Which of 11 crystals that contain silicon has an elastic constant C33 of 59.2 GPa, within 10.0 GPa? To answer this, we calculated the elastic constant C33 of the candidates one at a time, with SevenNet-l3i5 in SevenNet 0.13.0. The table below lists the mean nearest-neighbour distance of the candidates, taken from calculations carried out earlier.

```
candidate          mean nearest-neighbour distance (Å)
AlNi4Si (P-6m2)                                  2.343
HfMoSiC (R3m)                                    2.309
AlTlSiO4 (P6_3)                                  1.860
SiCO4 (I4_1md)                                   1.421
LiAlSi (P4/nmm)                                  2.642
FeCo3Si4 (R3)                                    2.313
Si3Sn (P-4m2)                                    2.453
Ru4Si3Ge (R3)                                    2.406
NbSiC2 (R3m)                                     1.969
CoPtSi2Ge2 (R-3m)                                2.376
Ni8Si7Ge (R3)                                    2.369
```

Since earlier work on crystals that contain silicon found that a larger mean nearest-neighbour distance usually accompanies a lower elastic constant C33, the candidates were chosen with this in mind. The search opened with Ru4Si3Ge, which gave 256.3 GPa. Since the value lay above the target, the next candidate was LiAlSi, which has a larger mean nearest-neighbour distance of 2.642 Å, and its calculation returned 56.9 GPa. That matches the target of 59.2 GPa, and the search was complete.